The question is which of 10 crystals that contain fluorine reaches a density of 3.106 g/cm³, with a tolerance of 0.100 g/cm³. Candidates are calculated individually with PBE in GPAW. The candidates and their known mean atomic mass are as follows.

\begin{tabular}{lrr}
\hline
candidate & structure & mean atomic mass (u) \\
\hline
Ca3MgF8 & Pm-3m & 25 \\
CsPbIF2 & Pmmm & 101 \\
Tl3BiF6 & Fm-3m & 94 \\
RbBiF6 & R-3 & 51 \\
Sr2FeO3F & P4/nmm & 43 \\
MgMnF4 & Cmmm & 26 \\
Cu3Br4F2 & I4/mmm & 61 \\
Tl3IrF6 & Fm-3m & 92 \\
Ba2MgF6 & P-3m1 & 46 \\
SnAsF & half-Heusler & 71 \\
\hline
\end{tabular}

Earlier results for crystals that contain fluorine show that those with a higher mean atomic mass mostly have a higher density. This guides the choice of the next candidate.

The first candidate is CsPbIF2, with a density of 5.192 g/cm³.

Since the value is above the target, a crystal with a lower mean atomic mass is chosen next. This is Cu3Br4F2 (61 u), which gives 4.271 g/cm³.

To bring the value down, Ba2MgF6 is calculated next, with a lower mean atomic mass of 46 u. It yields 4.419 g/cm³.

For Ba2MgF6, the result departs from the rule of thumb and moves away from the target. Factors besides mean atomic mass play a role here. The search proceeds. To bring the value down, Ca3MgF8 is calculated next, with a lower mean atomic mass of 25 u. It yields 3.140 g/cm³.

This crystal is the one that was looked for, and the search ends here.